**Which biaxial strain in the (0001) plane gives ZnSnO3 (R-3) the density we want**

Take ZnSnO3 (R-3). Which biaxial strain in the (0001) plane gives it a density of 6.658 g/cm³, to within 0.005 g/cm³? We'll find out by running PBEsol in VASP. The choices are 0, +0.5, +1 and +1.5 %. Those are the only settings we can run.

We start at +1.5 %. That gives 6.624 g/cm³.

Right now we are too low. Here is the physics: stretching a crystal usually lowers its density. That points to +1 %. The result is 6.659 g/cm³. Close enough to 6.658 g/cm³. We can stop.